At which biaxial strain in the (110) plane does ScAl8Co4 (I4/mmm) attain an in-plane stress of -4.67 GPa, to within 0.40 GPa? This was determined from PET-OMat-S calculations performed with UPET. Calculations are available only at the following settings: -1.6, -0.8, +0.8 and +1.6 %.

At +0.8 %, the calculation gives 1.93 GPa.

It is known that more stretching needs more tensile stress. As the value so far was too high, the search moved to -1.6 %, where the result was -4.48 GPa.

The tolerance is thus satisfied, and the search terminates after two runs.